For NiGe2 (Cmce), the biaxial strain in the (001) plane giving a mean nearest-neighbour distance of 2.500 Å within 0.001 Å is located with SevenNet-0 calculations in SevenNet 0.13.0. Computations were restricted to -2, -1, 0, +1 and +2 %.

We start at 0 %, which gives 2.511 Å.

The current value is too high, and stretching a crystal usually moves its atoms apart. Accordingly, -1 % is tried next and yields 2.507 Å.

A straight line through the last two runs reaches the target at about -2.8 %. The nearest available setting, -2 %, gives 2.499 Å.

This meets the target within tolerance, which ends the search.